The task is to find a share of Re replaced by Ru for Re (hcp). At that share of Re replaced by Ru, the lattice parameter c should be 4.3142 Å, within 0.0040 Å. Calculations with PBE in GPAW 26.7.0 answer this. The settings at which a calculation may be performed are restricted to 0, 16.7, 66.7, 83.3 and 100 %.

A first calculation at 0 % gives 4.4766 Å. An end setting was tried first, and the value was too high. The remaining settings all lie on one side of it. Next comes 16.7 %, which gives 4.4267 Å. The last two runs give a straight line. That line hits the target at roughly 54 %. So the next run is at 66.7 %. It yields 4.3148 Å. This result is within the tolerance. In total the search used three runs.

Here are all the runs described above. They are listed in the order they were made.

```
share replaced (%),c (Å)
0,4.4766
16.7,4.4267
66.7,4.3148
```